Candidate search for a given shear modulus among crystals of space group I-42m that contain tellurium

Among 14 crystals of space group I-42m that contain tellurium, one with a shear modulus of 15 GPa ± 1 GPa is sought. Each candidate is calculated in turn, using MACE-MPA-0 in MACE 0.3.16.

Earlier calculations give the following values of mean nearest-neighbour distance for the candidates.

\begin{tabular}{lr}
\hline
candidate & mean nearest-neighbour distance (Å) \\
\hline
Ga4GeSb2Te & 2.560 \\
Mg4TeSe2S & 2.559 \\
Al4GeSb2Te & 2.569 \\
Mn2GaAgTe4 & 2.726 \\
LiMn2InTe4 & 2.765 \\
AlNi2AgTe4 & 2.559 \\
Cu3BiTe4 & 2.636 \\
ZnAu2SnTe4 & 2.740 \\
AlCu2AgTe4 & 2.622 \\
Zn2AlAgTe4 & 2.685 \\
Mg2GaCuTe4 & 2.686 \\
Mn2InCuTe4 & 2.690 \\
Ca2AlAgTe4 & 2.802 \\
Al2CuAgTe4 & 2.645 \\
\hline
\end{tabular}

Earlier results for crystals of space group I-42m that contain tellurium show that those with a larger mean nearest-neighbour distance mostly have a lower shear modulus. This guides the choice of candidates. Candidate 1, Zn2AlAgTe4: shear modulus 17 GPa. Too high. Next is Mn2GaAgTe4, with the larger mean nearest-neighbour distance of 2.726 Å, giving 13 GPa. The last two results, joined by a straight line, place the target near a mean nearest-neighbour distance of 2.705 Å. Mn2InCuTe4, with 2.690 Å, is closest of those left. Result: 15 GPa. This crystal is the one sought. Search complete.